At which strain along [0001] under uniaxial stress does the minimum direct gap of YAlO3 (R32) hit 3.98 eV, within 0.02 eV? We find out by running LDA calculations in CP2K 2026.2. The crystal structures had been relaxed beforehand with PBEsol. The choice is restricted to the settings we can actually run, which are -3, -2, -1 and 0 %.

Starting point: 0 %, which gives 4.19 eV. Too high at the very first setting, which was already at the edge of the range. So the search can only continue on one side, and -1 % is the next stop. It returns 4.09 eV. A linear estimate from the last two points puts the target near -2.1 %, so we run the closest setting, -2 %, and get 3.98 eV. Good enough: it is inside the tolerance band around 3.98 eV, so no further runs are needed.